This entry records the search for a crystal, among 9 crystals that contain selenium, with a minimum direct gap of 3.01 eV, within 0.10 eV. The minimum direct gap is calculated with mBJ in VASP, one candidate at a time. The calculations start from structures that had already been relaxed at the r2SCAN level.

The values of the mean atomic mass, known beforehand for all candidates, are given in the table below.

```
candidate    structure  mean atomic mass (u)
In2TeSe           Fmmm                 109.1
GaInSe2         I4/mcm                  85.6
Cd5TeSe4         I-4m2                 100.6
Zn5Se2S3            Cm                  58.1
Ge2SnTe2Se          Cm                  99.7
Al2TeSe4          I4/m                  71.1
GaInSe2           I222                  85.6
YAgSe2      P2_12_12_1                  88.7
Mg2AlAgSe4       I-42m                  62.4
```

For crystals that contain selenium, previous results show a tendency for the minimum direct gap to be smaller where the mean atomic mass is higher. This is used to guide the search.

Calculated first, Zn5Se2S3 gives a minimum direct gap of 3.21 eV. That is too high, so the next candidate has a higher mean atomic mass: Mg2AlAgSe4, at 62.4 u. It gives 3.02 eV. With this result inside the tolerance, the crystal sought has been found after two runs.